The task is to find the share of Zr replaced by Ti at which Zr3HfO8 (I-42m) has a birefringence of -0.198, within 0.010, using PBEsol calculations in VASP. The calculations can only be run at a fixed set of settings: 0, 33.3, 66.7 and 100 %.

To begin with, a calculation at 33.3 % yields -0.148. The value is above the target. With a single point the direction is unclear, so the next run is at 0 %, giving -0.121. By a linear estimate from the last two runs, the target lies near 95 %. The run at 100 %, the nearest setting available, gives -0.340. One result at 33.3 % is on one side of the target, one at 100 % on the other. A run at 66.7 % in between gives -0.195. With that, the target of -0.198 is met within the tolerance after four runs. Strictly, interpolation between the runs suggests -0.198 is hit at about 67.4 %.

The table below lists every run described above, in the order in which it was made.

| share replaced (%) | birefringence, extraordinary less ordinary index |
|---|---|
| 33.3 | −0.148 |
| 0 | −0.121 |
| 100 | −0.340 |
| 66.7 | −0.195 |